Which crystal has a formation energy of -1.5632 eV/atom, within 0.0300 eV/atom? There are 10 crystals that contain gallium to choose from. We calculate the formation energy for one at a time, with LDA in VASP. From earlier calculations, each candidate has a known volume per atom. The table gives them.

```
candidate          volume per atom (Å³)
GaInS3 (R3c)                      19.40
Sc2Al3GaN6 (P3m1)                  9.25
AlGa4As5 (R3m)                    22.18
CsGaCuAs2 (P-4m2)                 26.24
LiLaGa3 (I-4m2)                   18.76
GaAl3As4 (Cm)                     22.39
Ga2InBSb4 (P3m1)                  26.48
AlGa4Sb5 (R3m)                    28.01
Ga2PdSi2 (P-3m1)                  16.82
Nb3Ga3N8 (P-6)                    14.07
```

Among crystals that contain gallium, a larger volume per atom mostly goes with a higher formation energy. This is known from earlier results, and it guides our choice. The first candidate is CsGaCuAs2. Its formation energy comes out as -0.1910 eV/atom. This is too high. So we pick a crystal with a smaller volume per atom: Sc2Al3GaN6, with 9.25 Å³. It gives -1.5819 eV/atom. The search ends here, since this crystal is the one we looked for.